Which of 13 crystals of three elements has a formation energy of −2.146 eV/atom, within 0.090 eV/atom? We calculate the formation energy for one candidate at a time, with PBEsol in VASP. For each candidate, earlier calculations provide the mean nearest-neighbour distance. We list these values below.

```
candidate            mean nearest-neighbour distance (Å)
EuIn2Ge2 (P4mm)                                     2.84
MgSnO3 (R3c)                                        2.04
TiNi2Sn (Heusler)                                   2.61
ZrVSi4 (P2)                                         2.53
EuCd2Ag3 (Cmmm)                                     2.89
LiPd2Bi (P4/mmm)                                    2.78
HgPb3S4 (Pm-3m)                                     2.90
NaVO3 (C2/c)                                        1.82
BaZrPt4 (F-43m)                                     2.86
BaMoS4 (I4_1/a)                                     2.35
Ga3Bi2As (Imm2)                                     2.55
Zr3Au4Pb2 (P-62m)                                   2.83
CuAg2Sn3 (P6_3/mmc)                                 2.69
```

Among crystals of three elements, a larger mean nearest-neighbour distance mostly goes with a higher formation energy, as earlier results show. This guides our next pick.

Candidate one is NaVO3. The calculation gives −2.355 eV/atom. Below the target. Next comes BaMoS4, with a larger mean nearest-neighbour distance of 2.35 Å. It gives −0.989 eV/atom. The result lies above the target. The next candidate needs a smaller mean nearest-neighbour distance. We take MgSnO3 (2.04 Å) and get −2.204 eV/atom. This crystal fits the target of −2.146 eV/atom. We end the search here.